**Finding a desired density of states near the Fermi level among films that contain lithium**

We search 12 films that contain lithium for a density of states near the Fermi level of 0.672 states/eV per atom. The tolerance is 0.020 states/eV per atom. Candidates are calculated one after the other with PBEsol in Quantum ESPRESSO 7.5. Known values of mean nearest-neighbour distance from earlier calculations:

| candidate | crystal structure | film | mean nearest-neighbour distance (Å) |
|---|---|---|---|
| LiAuSn2(10-10) | P-3m1 | 15.0 Å | 2.677 |
| Li2Sn5(100) | P4/mbm | 10.2 Å | 2.962 |
| LiAg(0001) | – | 10 Å, Ag at the surface | 2.674 |
| Li5Mg(11-20) | P-6m2 | 4.6 Å | 2.964 |
| Li2Au3Hg3(111) | – | 9 Å, Hg at the surface | 2.779 |
| LiZn2CdPt4(110) | – | 8 Å, Li at the surface | 2.600 |
| Li3In2(10-11) | R-3m | 3.9 Å | 2.884 |
| LiAl2Rh(110) | Heusler | 10.6 Å | 2.537 |
| LiC6(10-10) | P6/mmm | 11.2 Å | 1.510 |
| Li5In4(0001) | P-3m1 | 8.8 Å | 2.851 |
| Li2Pt(11-20) | P6/mmm | 10.4 Å | 2.460 |
| LiLa2(10-10) | – | 10 Å, Li at the surface | 3.466 |

The choice follows a trend from earlier results for films that contain lithium: where the mean nearest-neighbour distance is larger, the density of states near the Fermi level is mostly higher. For Li2Pt(11-20), the first candidate, the density of states near the Fermi level is 0.264 states/eV per atom. Since this is too low, a crystal with a larger mean nearest-neighbour distance is taken next: Li5Mg(11-20), with a mean nearest-neighbour distance of 2.964 Å, which gives 0.671 states/eV per atom. This is the crystal sought. In total, two runs were made.